Task: find which of 14 films that contain oxygen had an electron affinity of 3.3 eV, within 0.2 eV. The electron affinity was calculated with r2SCAN in VASP 6.6.1, one candidate at a time.

Known from previous calculations, the band gap of the candidates was as follows.

```
candidate      crystal structure    film  band gap (eV)
YNbO4(001)                  P2/c   5.3 Å            4.6
GeSnO4(100)              P-42_1m   9.2 Å            2.3
LiHC2O2(010)                 P-1   9.4 Å            3.4
YPO4(110)               I4_1/amd  12.2 Å            5.5
TaNO(001)                 P2_1/c   7.7 Å            2.3
MgHf2O5(001)                Cmcm  10.4 Å            4.2
LaSO(110)                   Cmce  10.7 Å            2.2
TiSiO4(010)                 Cmmm   9.4 Å            1.0
SrCu2O3(100)                Cmmm   7.8 Å            0.1
CaCu2O3(100)                Pmmn   8.1 Å            0.5
NbAlO4(010)             P2_12_12   9.9 Å            2.8
Cd2Sn3O8(100)               C2/m  10.6 Å            2.2
TiGeO4(010)                 Cmmm   9.8 Å            1.2
MgO(110)             zinc blende  16.3 Å            3.6
```

Among films that contain oxygen, a larger band gap had mostly gone with a smaller electron affinity in earlier results. The search was steered by this.

1. The first crystal calculated was YPO4(110), with a result of 2.2 eV.
2. Result too low. Moved to a smaller band gap with YNbO4(001) (4.6 eV): 3.0 eV.
3. Linear estimate from the last two results: target at a band gap of about 4.3 eV. Closest remaining candidate was MgHf2O5(001) (4.2 eV). Result: 1.5 eV.
4. For MgHf2O5(001), the result moved away from the target, against the expected trend. The band gap alone did not settle it. The search was continued. To bring the value up toward the target, a smaller band gap was tried: NbAlO4(010), at 2.8 eV, which gave 4.1 eV.
5. A linear estimate gave a band gap of about 3.2 eV for the target. Among the remaining crystals, LiHC2O2(010) (3.4 eV) came nearest. It gave 3.2 eV.

That matched the target of 3.3 eV within the tolerance, and the search among crystals stopped here.